**Matching a desired bulk modulus within crystals of two elements**

We search 13 crystals of two elements for a bulk modulus of 365.18 GPa within 7.00 GPa. The bulk modulus of each candidate is calculated separately with PET-MAD-S 1.6+D3(BJ) in UPET 0.3.1.

We list the volume per atom of the candidates in the table below. The values are taken from earlier calculations.

| candidate | volume per atom (Å³) |
|---|---|
| MoS2 (R3m) | 17.817 |
| Ga2Se5 (C2/m) | 24.840 |
| InSe (C2/m) | 26.880 |
| BiBr3 (C2/m) | 35.224 |
| AlN (wurtzite) | 10.302 |
| RuAs2 (Pnnm) | 16.644 |
| MgCl2 (CdI2 type) | 21.959 |
| BN (wurtzite) | 5.847 |
| GaSb (wurtzite) | 28.421 |
| HfS2 (CdI2 type) | 22.360 |
| FeP2 (Pnnm) | 12.324 |
| ZrS3 (P2_1/m) | 20.834 |
| SrTe (rock salt) | 36.712 |

We rely on a trend found in earlier results for crystals of two elements. A larger volume per atom there mostly comes with a lower bulk modulus. This trend informs which candidate to try.

The first calculation, for RuAs2, gives 147.42 GPa. The value lies below the target. The next choice is BN, with a smaller volume per atom of 5.847 Å³. It gives 368.91 GPa. This value is within the tolerance. The search ends with this crystal, after two runs.